**Which of the crystals that contain cadmium has the wanted Young's modulus?**

Which of 11 crystals that contain cadmium has a Young's modulus of 104 GPa, within 4 GPa? We calculate the Young's modulus for one candidate at a time with MACE-MPA-0 in MACE.

The mean nearest-neighbour distance of every candidate is already known from earlier calculations. The table below collects these values.

| candidate | structure | mean nearest-neighbour distance (Å) |
|---|---|---|
| Zn3CdO4 | Cm | 2.0240 |
| MgAlIn3CdO8 | R3m | 2.0484 |
| Cd2TeSe | P-4m2 | 2.7560 |
| Mg2Zn3CdTe6 | P3m1 | 2.7388 |
| CdO | rock salt | 2.3867 |
| Mg3CdO4 | Amm2 | 2.0056 |
| ZnCdCu2O4 | P4/mmm | 2.2127 |
| MnCdGeO4 | Imma | 2.0046 |
| La2MnCdO6 | R3 | 2.0713 |
| Cd2Hg2TeS3 | P3m1 | 2.6282 |
| Mg2ZnCdSe4 | I-42m | 2.5507 |

Earlier results for crystals that contain cadmium show that those with a larger mean nearest-neighbour distance mostly have a lower Young's modulus, which helps guide the choice here.

First up is MnCdGeO4, which gives 133 GPa.

With the result above the target, we try ZnCdCu2O4, whose mean nearest-neighbour distance of 2.2127 Å is larger. Its result is 104 GPa.

That settles it: this is the crystal the search set out to find.